## Searching over biaxial strain in the (0001) plane for a target mean nearest-neighbour distance in GaInP2 (P3m1)

For GaInP2 (P3m1) I wanted the biaxial strain in the (0001) plane at which the mean nearest-neighbour distance reaches 2.3946 Å, within 0.0020 Å. I searched for it with PBEsol calculations in VASP 6.6.1. The available settings are -4.5, -3, -1.5 and 0 %. No runs are possible between or beyond these values.

I started at 0 %, which gave 2.4187 Å.

At this point the result was too high. It is known that stretching a crystal usually moves its atoms apart, and that told me which side to search on. The next setting was -1.5 %, with a result of 2.4066 Å.

Following a straight line through the last two runs leads to about -3.0 %. The nearest available setting, -3 %, gave 2.3947 Å.

Since this lies within the tolerance, no further runs were needed. The search took three runs in total.